## Notes on biaxial strain in the (0001) plane and the target minimum optical phonon frequency of TiSe (NiAs type)

Question: at which biaxial strain in the (0001) plane does the minimum optical phonon frequency of TiSe (NiAs type) reach 176.79 cm⁻¹, within 0.40 cm⁻¹? Calculations with PBEsol in the unnamed code are used to find out. Runs can be done only at -2.4, -1.2, 0, +1.2 and +2.4 %.

Starting at 0 %, the calculation gives 174.61 cm⁻¹. Since the value is too low and the trend is unknown, a test run follows at -1.2 %: 176.59 cm⁻¹. Close enough to 176.79 cm⁻¹. Stopped after two runs.